Density of ZrHfSiGeO8 (I-4) as a function of strain along [001] under uniaxial stress

At which strain along [001] under uniaxial stress does the density of ZrHfSiGeO8 (I-4) come to 6.95 g/cm³? The answer is found by calculations with PBEsol in VASP. A deviation of up to 0.01 g/cm³ is accepted. The available settings are limited to -2.4, -1.6, -0.8 and 0 %.

A first calculation is made at -0.8 %. It returns 6.93 g/cm³.

The value so far is too low. Since stretching a crystal usually lowers its density, the next setting is taken from the side this points to. That setting is -1.6 %. It gives 6.95 g/cm³. The result 6.95 g/cm³ at -1.6 % meets the target. In total, two runs were made.